Biaxial strain in the (001) plane required for a given density of Cr3B4 (Immm)

This memo describes a search for the biaxial strain in the (001) plane at which Cr3B4 (Immm) has a density of 6.17 g/cm³, with a tolerance of 0.01 g/cm³. The calculations use PET-MAD-S 1.6 in UPET 0.3.1. Only the following settings can be evaluated: -1, 0, +1 and +2 %.

At +2 %, the initial run gives 5.88 g/cm³.

The value so far is too low. Since stretching a crystal usually lowers its density, the next run uses +1 %, which gives 5.98 g/cm³.

The linear estimate based on the last two runs is approximately −0.9 %. The closest setting that can be used is −1 %, and it yields 6.17 g/cm³.

The result agrees with the target of 6.17 g/cm³ within the tolerance, so no further runs are needed.